Finding the strain along [001] under uniaxial stress that gives NbAs (I4_1md) the mean nearest-neighbour distance we want

Which strain along [001] under uniaxial stress gives NbAs (I4_1md) a mean nearest-neighbour distance of 2.6362 Å, to within 0.0005 Å? We find out by calculating with TPSS in VASP. Here the calculations cover 0, +1.2, +2.4 and +3.6 % and no other settings.

Running first at 0 %, we get 2.6300 Å. Right now we are too low. Here the physics helps: stretching a crystal usually moves its atoms apart. That points us to +2.4 %, which gives 2.6383 Å. Since 0 % and +2.4 % bracket the target, we go to +1.2 %, between the two, and get 2.6360 Å. That is within the tolerance, so we stop here after three runs. If we interpolate between the runs, we hit exactly 2.6362 Å at about +1.30 %.